## Which biaxial strain in the (0001) plane brings SiO2 (P3_221) to the wanted density

You wanted to know at which biaxial strain in the (0001) plane SiO2 (P3_221) has a density of 2.61 g/cm³, to within 0.01 g/cm³. I ran PBEsol+D3(BJ) in GPAW 26.7.0 at several settings to find out. The setup allows runs at -1, 0, +1 and +2 %, but not at any other setting.

First I tried −1 % and got 2.73 g/cm³. With the current value too high, and given that stretching a crystal usually lowers its density, the sensible next step was 0 %. It produced 2.68 g/cm³.

A linear estimate from the last two runs gives about +1.4 %. Running at +1 %, the nearest setting available, gave 2.64 g/cm³. Going by a straight line through the last two points, about +1.8 % should hit the target. The nearest setting, +2 %, gave 2.59 g/cm³. Neither of the adjacent settings +1 % and +2 % gets within the tolerance, although 2.61 g/cm³ lies between what they give. The best of them is +2 %, with 2.59 g/cm³. By linear interpolation the target would be reached at about +1.6 %, which is not one of the available settings.

All of the runs above are collected here in the order I ran them.

\begin{tabular}{lr}
\hline
strain (\%) & density (g/cm³) \\
\hline
-1 & 2.73 \\
0 & 2.68 \\
1 & 2.64 \\
2 & 2.59 \\
\hline
\end{tabular}